Calculations with PBE in CP2K show at which pressure the mean nearest-neighbour distance of BaSrZr2S6 (P-6m2) comes to 2.7350 Å, within 0.0010 Å. The available settings are 0, 0.5, 1 and 2 GPa. No others can be used.

First, a run at 0 GPa. It gives 2.7413 Å. The current result is too high. Because pressure usually brings the atoms closer together, the search turned to 0.5 GPa, which gave 2.7356 Å. The run at 0.5 GPa gives 2.7356 Å, close enough to 2.7350 Å. In total, two runs were needed.